Calculations with SIESTA at the LDA level are employed to determine the strain along [11-20] under uniaxial stress at which the uniaxial stress of BN (P-6m2) equals -8.9 GPa within 0.9 GPa. It should be kept in mind that the available settings are limited to -1, -0.5, +0.5 and +1 %.

Starting at +1 %, one obtains 8.7 GPa. The result so far was too high, and since more stretching needs more tensile stress, the next run used +0.5 %, which gave 4.4 GPa. A straight line through the last two runs reaches the target at about -1.05 %, and the nearest available setting, -1 %, gives -9.1 GPa. Since this meets the target of -8.9 GPa within the tolerance, the search ended here, having required three runs in all.